Picking a crystal with a set mean nearest-neighbour distance from crystals that contain silver

To find a crystal among 11 crystals that contain silver with a mean nearest-neighbour distance of 2.857 Å (within 0.020 Å), I calculated candidates one at a time using PBEsol in GPAW.

For all candidates, the mean atomic mass is known beforehand:

```
candidate          structure  mean atomic mass (u)
Al2InAgTe4               I-4                    98
AlCoAg                  P3m1                    65
Ag2GePbS4                I-4                    78
Nb2AgRu               P4/mmm                    99
AgPd2Ge              Heusler                    98
Li2AgBi              Heusler                    83
GaCd2AgS4             Pmn2_1                    66
InCd2AgSe4             I-42m                    95
Ag3Sb                  P-3m1                   111
InAgSe2                 P3m1                    95
TaAgO3      cubic perovskite                    67
```

The choice is guided by a trend seen in earlier results for crystals that contain silver: a higher mean atomic mass mostly goes with a larger mean nearest-neighbour distance.

I began with Nb2AgRu and got a mean nearest-neighbour distance of 2.744 Å. To bring the value up, Ag3Sb is next, as its mean atomic mass is higher (111 u). The result is 2.872 Å. Close enough: this is the crystal that was wanted.